The question is which pressure brings the density of HgTe (zinc blende) to 8.56 g/cm³, within 0.10 g/cm³. Calculations with LDA in the unnamed plane-wave code answer it. Runs are available only at -2, -1, 0, 2.1, 4.5, 9, 15 and 30 GPa.

The first run, at 30 GPa, gives 11.01 g/cm³. The value is too high. Since pressure raises the density, the next setting is 15 GPa, which gives 9.92 g/cm³. The last two runs, joined by a straight line, put the target near -3.7 GPa. The run at -2 GPa, the closest setting available, gives 7.80 g/cm³. A straight line through the last two runs reaches the target at about 4.1 GPa. The nearest available setting, 4.5 GPa, gives 8.84 g/cm³. By a linear estimate the target lies at about 2.8 GPa. The next run is at the nearest available setting, 2.1 GPa: 8.51 g/cm³. The result lies within tolerance. Total: five runs.